Which of the crystals that contain germanium has the wanted elastic constant C12

Using PET-MAD-S 1.6+D3(BJ) in UPET, we calculate the elastic constant C12 of 8 crystals that contain germanium one by one until one reaches 110 GPa, within 5 GPa.

The following table collects the volume per atom of the candidates from earlier calculations.

```
candidate,structure,volume per atom (Å³)
CdGeAs2,I-42d,24.857
Ru4Ge3Sn,R3,14.906
Ru4Ge3C,R3,13.396
SrLi2HfGe2,P-62m,19.803
Ge3N4,Fd-3m,9.775
ZrPtGe,half-Heusler,19.339
GePbC2,P3m1,15.028
TiSi4GeN8,F-43m,8.860
```

Within crystals that contain germanium, the elastic constant C12 has mostly been lower where the volume per atom is larger, according to earlier results. This rule, limited to crystals that contain germanium, steers the choice of candidates.

The first calculation, for GePbC2, gives an elastic constant C12 of 68 GPa.

The result falls short, and the next choice is Ge3N4, whose volume per atom of 9.775 Å³ is smaller. It yields 167 GPa.

A straight line through the last two results puts the target at a volume per atom of about 12.799 Å³. Of the candidates left, Ru4Ge3C comes nearest (13.396 Å³), and it gives 142 GPa.

That is too high, so the next candidate has a larger volume per atom: Ru4Ge3Sn, with 14.906 Å³. It gives 111 GPa.

This crystal meets the target of 110 GPa, and the search stops after four runs.